Crystals that contain molybdenum screened by minimum optical phonon frequency

The question was which of 9 crystals that contain molybdenum had a minimum optical phonon frequency of 245.1 cm⁻¹, within 6.0 cm⁻¹. It was answered by r2SCAN+rVV10 calculations in VASP, one candidate after another. For each candidate, the bulk modulus from earlier calculations is given here.

\begin{tabular}{lr}
\hline
candidate & bulk modulus (GPa) \\
\hline
MoSe2 (P6\_3/mmc) & 50 \\
MoS2 (P6\_3/mmc) & 59 \\
WMoTe4 (P-6m2) & 40 \\
TiMoN2 (Imm2) & 342 \\
MoTe2 (P6\_3/mmc) & 40 \\
MoTeSe (R3m) & 45 \\
MoTeS (R3m) & 51 \\
MoAsBr (R3m) & 51 \\
WMoO4 (P-6m2) & 117 \\
\hline
\end{tabular}

For crystals that contain molybdenum, earlier results indicated that the minimum optical phonon frequency is mostly higher where the bulk modulus is higher. This was used to pick candidates. The search started from MoAsBr, which gave 145.0 cm⁻¹. Being too low, this pointed to a crystal with a higher bulk modulus. The choice was WMoO4, with 117 GPa, and it gave 30.1 cm⁻¹. WMoO4 did not follow the rule of thumb, and its result lay further from the target. The bulk modulus was thus not all that counted, and the search went on. To raise the value, a higher bulk modulus was needed. TiMoN2, with a bulk modulus of 342 GPa, came next and gave 248.2 cm⁻¹. This crystal satisfied the target within the tolerance, and no further candidates were checked.